**Matching a set static permittivity within a group of crystals that contain nitrogen**

There are 12 crystals that contain nitrogen to choose from. We look for one with a static permittivity of 21.24, within 2.00. The static permittivity is calculated with PBE in VASP, one candidate at a time.

The table below lists the minimum direct gap of each candidate from earlier calculations.

| candidate | structure | minimum direct gap (eV) |
|---|---|---|
| ScAlGa2N4 | P-42m | 2.73 |
| ScAl2InN4 | P-42m | 2.49 |
| Ga3AlN4 | P-43m | 2.15 |
| Mg3PN | Pnma | 1.61 |
| TiSiN2O | Cm | 2.05 |
| ScAl2GaN4 | Cm | 3.15 |
| SiGe5N8 | F-43m | 1.91 |
| BN | wurtzite | 8.22 |
| YScIn2N4 | Pmm2 | 1.37 |
| MgHfN2 | I-42d | 2.62 |
| YSc2GaN4 | R3m | 1.50 |
| Hf2SN2 | P6_3/mmc | 1.97 |

Earlier data on crystals that contain nitrogen help here. In these, the static permittivity is mostly lower where the minimum direct gap is larger. This tells us which candidate to try.

The first calculation is for MgHfN2. It gives 10.01. This is too low. So we pick a crystal with a smaller minimum direct gap: Mg3PN, with 1.61 eV. It gives 27.83. Draw a straight line through the last two points. It meets the target at a minimum direct gap of about 1.98 eV. We take Hf2SN2, with 1.97 eV, which gives 21.25. The tolerance is met. We have found the crystal we were looking for.